We want to know at what biaxial strain in the (110) plane the in-plane stress of BaZrO3 (cubic perovskite) comes to -5.097 GPa, give or take 0.500 GPa. To find out, we run PBE in SIESTA 5.4.2. You can pick from -1.6, -0.8, +0.8 and +1.6 %, and no other settings are possible for the runs.

We start at +1.6 % and get 4.558 GPa.

The result so far is too high. Since more stretching needs more tensile stress, the next run uses +0.8 %, which gives 2.350 GPa.

A straight line through the last two runs reaches the target at about -1.90 %. The nearest setting available is -1.6 %, which gives -5.089 GPa.

That is close enough to -5.097 GPa, and the search ends after three runs.